This entry searches 12 crystals that contain arsenic for one with an effective hole mass of 0.083 mₑ, within 0.007 mₑ. Candidates are calculated one by one with LDA in GPAW.

The table below gives the minimum direct gap of every candidate. These values come from earlier calculations.

| candidate | minimum direct gap (eV) |
|---|---|
| AlGa2InAs4 (P-4m2) | 0.43 |
| Al3CuAs2Te2 (P-4m2) | 0.76 |
| Ga4AsP3 (P-43m) | 1.18 |
| Al2GaAs3 (P3m1) | 1.12 |
| BAs (zinc blende) | 3.30 |
| In4AsP3 (Pmm2) | 0.33 |
| Al3Sb2As (I-4m2) | 0.89 |
| GaBAsP (R3m) | 1.17 |
| Al3AsP2 (I-4m2) | 1.73 |
| GaBAsN (P-6m2) | 0.77 |
| GaB2As2P (P3m1) | 1.26 |
| Al3InAs4 (Pm) | 1.20 |

For crystals that contain arsenic, minimum direct gap and effective hole mass mostly rise together: a larger minimum direct gap, a larger effective hole mass. This guides which candidate comes next.

Starting with Ga4AsP3 gives an effective hole mass of 0.171 mₑ. Too high, so the search moves to a smaller minimum direct gap. In4AsP3 has 0.33 eV and gives 0.071 mₑ. A straight line through the last two results puts the target at a minimum direct gap of about 0.43 eV. Of the candidates left, AlGa2InAs4 comes nearest, with 0.43 eV. It gives 0.080 mₑ. That matches 0.083 mₑ. Search done after three runs.